The task is to find, among 14 films that contain arsenic, a crystal with an electron affinity of 4.237 eV, within 0.050 eV. Candidates are calculated one at a time with PBEsol in Quantum ESPRESSO. The table lists the mean nearest-neighbour distance of the candidates, as obtained in earlier calculations.

| candidate | crystal structure | film | mean nearest-neighbour distance (Å) |
|---|---|---|---|
| Ga3As2P(100) | Imm2 | 5.9 Å | 2.380 |
| GaInAsP(11-20) | P3m1 | 8.1 Å | 2.422 |
| In2AsP(11-20) | R3m | 8.5 Å | 2.559 |
| AlAs(11-20) | wurtzite | 4.0 Å | 2.402 |
| Al3In2As5(100) | I-4m2 | 4.1 Å | 2.450 |
| Sr3As4(010) | Fdd2 | 13.3 Å | 2.757 |
| Al2B3As5(11-20) | R3m | 5.4 Å | 2.076 |
| GaTlAsP(11-20) | P3m1 | 10.2 Å | 2.450 |
| Ga2AsP(11-20) | R3m | 5.9 Å | 2.367 |
| AlIn2As3(100) | I-4m2 | 8.4 Å | 2.538 |
| Al3GaIn2As3P3(010) | Cm | 18.2 Å | 2.405 |
| Al3In2As4P(010) | Imm2 | 6.2 Å | 2.479 |
| Cd2As2O7(110) | C2/m | 16.4 Å | 1.809 |
| SrAs2O6(11-20) | P-31m | 7.4 Å | 1.867 |

Earlier results for films that contain arsenic show that a larger mean nearest-neighbour distance mostly comes with a smaller electron affinity. This trend guides the choice of candidates. The search starts with Al3In2As5(100), which gives 3.750 eV. With the result too low, the search turns to a smaller mean nearest-neighbour distance. Ga2AsP(11-20), with 2.367 Å, gives 4.973 eV. From a straight line through the last two results, the target corresponds to a mean nearest-neighbour distance of about 2.417 Å. The nearest candidate left is GaInAsP(11-20), with 2.422 Å. It gives 3.817 eV. Since the value falls short of the target, a crystal with a smaller mean nearest-neighbour distance is chosen next. This is Ga3As2P(100), at 2.380 Å, which gives 4.928 eV. The result is too high. The next candidate, Al3GaIn2As3P3(010), has a larger mean nearest-neighbour distance (2.405 Å) and gives 4.238 eV. This matches the target within the tolerance, so this crystal is the one sought.